### Value of the biaxial strain in the (110) plane for a chosen volume per atom in GeO2 (Fd-3m)

Calculations with rigid-ion Morse in LAMMPS are used to find the biaxial strain in the (110) plane that brings the volume per atom of GeO2 (Fd-3m) to 20.994 Å³, within 0.040 Å³. Calculations are available only at the following settings: -2, -1, 0, +1 and +2 %.

A first run is made at 0 %. It gives 20.800 Å³. The result is too low, and because stretching a crystal usually gives it more volume, the next setting is +1 %. It yields 21.007 Å³.

The result meets the target of 20.994 Å³ within the tolerance, so no further run is needed. The search took two runs. Interpolation between the runs places exactly 20.994 Å³ at about +0.94 %.